# Density of states near the Fermi level as a selection criterion for crystals that contain rhenium

Among 12 crystals that contain rhenium we look for a crystal whose density of states near the Fermi level is 0.15 states/eV per atom to within 0.03 states/eV per atom. Each candidate is calculated separately with PBEsol, using SIESTA. The following table gives the known mean atomic mass of every candidate.

| candidate | structure | mean atomic mass (u) |
|---|---|---|
| Re3SnC | Pm-3m | 137.87 |
| ZnRePb2O6 | Fm-3m | 76.20 |
| Sr2ReGeO6 | P-3m1 | 53.01 |
| ReMoO6 | P4/mmm | 47.27 |
| TiTaRe2 | Pmmm | 150.31 |
| Ga2NiPt4Re | R-3m | 145.58 |
| Zn2AuRe | P4/mmm | 128.49 |
| NbReGe4 | C2/m | 94.94 |
| ZrReSi | P-62m | 101.84 |
| Sr2MgReO6 | I4/m | 48.17 |
| Cd2ReC2 | Imm2 | 87.01 |
| CrRe2 | P-3m1 | 141.47 |

Among crystals that contain rhenium, earlier results show a common trend: the higher the mean atomic mass, the higher the density of states near the Fermi level, in most cases. This trend directs the search.

For Zn2AuRe, chosen first, the result is 0.57 states/eV per atom.

The result is above the target. The next candidate should have a lower mean atomic mass, and ZnRePb2O6 (mean atomic mass 76.20 u) gives 0.38 states/eV per atom.

The value is too high. Moving to a lower mean atomic mass, we calculate ReMoO6, whose mean atomic mass is 47.27 u, and obtain 0.16 states/eV per atom.

Its result lies within the tolerance, so this is the crystal that was looked for.